### Target minimum direct gap: a search among crystals of space group R3m

Search over 12 crystals of space group R3m. Target minimum direct gap: 0.951 eV within 0.080 eV. Each candidate is a separate PBE+D3(BJ) calculation in CP2K 2026.2. Table of volumes per atom, one per candidate, from earlier calculations:

| candidate | volume per atom (Å³) |
|---|---|
| SrSnNCl | 22.7 |
| CdHgS2 | 25.7 |
| ZnS | 19.6 |
| CaSnNCl | 20.6 |
| BaSiN2 | 15.5 |
| GaAlN2 | 11.0 |
| LiAlSe2 | 22.4 |
| Al5Sb3AsP | 26.0 |
| Al5SbAs2P2 | 23.0 |
| CuBiTeSe | 30.7 |
| BaSnNCl | 25.0 |
| Zn3Cd3HgSe7 | 26.2 |

Known trend for crystals of space group R3m: as volume per atom rises, minimum direct gap mostly falls. The choice of candidates follows this.

The first candidate is CaSnNCl. Its minimum direct gap comes out as 1.766 eV.

The result is above the target. CdHgS2 has a larger volume per atom (25.7 Å³) and is tried next. It gives 0.173 eV.

By a straight line through the last two points, the target lies at a volume per atom of about 23.2 Å³. The next pick is Al5SbAs2P2 (23.0 Å³), which gives 0.753 eV.

Linear estimate from the last two results: volume per atom of about 22.1 Å³. Nearest remaining candidate: LiAlSe2, 22.4 Å³. Result: 0.838 eV.

Search ended without a match. From the results so far and the search rule, the wanted crystal should have a volume per atom between 20.6 Å³ and 22.4 Å³. No untried candidate has a volume per atom in that range. Closest result: LiAlSe2, at 0.838 eV.